Selecting films with (10-11) faces that contain oxygen by work function

The task is to identify which of 14 films with (10-11) faces that contain oxygen has a work function within 0.1 eV of 2.0 eV, calculating the work function with PBEsol in the unnamed code for one candidate at a time. For each candidate, the mean nearest-neighbour distance is known from earlier calculations:

| candidate | crystal structure | film | mean nearest-neighbour distance (Å) |
|---|---|---|---|
| TiFeO3(10-11) | R-3 | 8.3 Å | 1.86 |
| Ti9S2O7(10-11) | – | 7 Å, S at the surface | 2.01 |
| Zr3O2(10-11) | R-3c | 6.9 Å | 2.15 |
| Gd2SeO2(10-11) | P-3m1 | 9.0 Å | 2.32 |
| Mo10S2O13(10-11) | – | 10 Å, S at the surface | 2.03 |
| Zr13Hf2O10(10-11) | – | 12 Å, Hf at the surface | 2.18 |
| Mn2ZnO6(10-11) | P-31m | 11.9 Å | 1.79 |
| Ti9N2O7(10-11) | – | 7 Å, N at the surface | 1.94 |
| Zr13Sn2O10(10-11) | – | 12 Å, Sn at the surface | 2.18 |
| Mo2O3(10-11) | – | 10 Å, O at the surface | 1.99 |
| TiO(10-11) | – | 7 Å, O at the surface | 1.96 |
| Ti6NO(10-11) | P-31c | 8.0 Å | 2.02 |
| Zr13Ti2O10(10-11) | – | 12 Å, Ti at the surface | 2.16 |
| Ti9Se2O7(10-11) | – | 7 Å, Se at the surface | 2.02 |

Earlier results show a trend for films with (10-11) faces that contain oxygen. Those whose mean nearest-neighbour distance is larger mostly have a smaller work function, and this guides the selection.

First, Ti9Se2O7(10-11) is calculated. Its work function is 4.5 eV. Since the value is above the target, the next candidate has a larger mean nearest-neighbour distance: Gd2SeO2(10-11) at 2.32 Å, giving 1.9 eV. This is the crystal the search was looking for.